**Target lattice parameter b among crystals of space group I2_12_12_1 that contain sulfur**

Among 10 crystals of space group I2_12_12_1 that contain sulfur, a crystal with a lattice parameter b of 5.71 Å, within 0.02 Å, is sought. Each candidate is calculated in turn with PBEsol using VASP.

The candidates and their known mean atomic mass are as follows.

```
candidate  mean atomic mass (u)
AlAuTeS                   95.90
AlCuTeS                   62.55
ScAgTeS                   78.12
CuBSeS                    46.35
ZnCdSeS                   72.21
LiGaSeS                   46.92
SnSeS                     76.58
TiSeS                     52.97
InAuTeS                  117.86
AlAuSeS                   83.75
```

Among crystals of space group I2_12_12_1 that contain sulfur, those with a higher mean atomic mass have mostly had a larger lattice parameter b in earlier results, and the search uses this as a guide. The search starts with CuBSeS, which gives 5.20 Å. Too low. Moving to a higher mean atomic mass, the next candidate is AlAuSeS (83.75 u), with a result of 5.71 Å. This crystal therefore meets the criterion, and the search stops after two runs.